We determine the strain along [100] under uniaxial stress at which the volume per atom of Ti2SO (Imm2) reaches 12.21 Å³, within 0.01 Å³, using PBEsol calculations in VASP 6.6.1. Calculations are available only at -2, -1, 0, +1 and +2 %.

We begin at +1 %, which gives 12.18 Å³. It is known that stretching a crystal usually gives it more volume. As the result was too low, the search moved to +2 % and obtained 12.21 Å³. With this, the search for 12.21 Å³ is complete after two runs.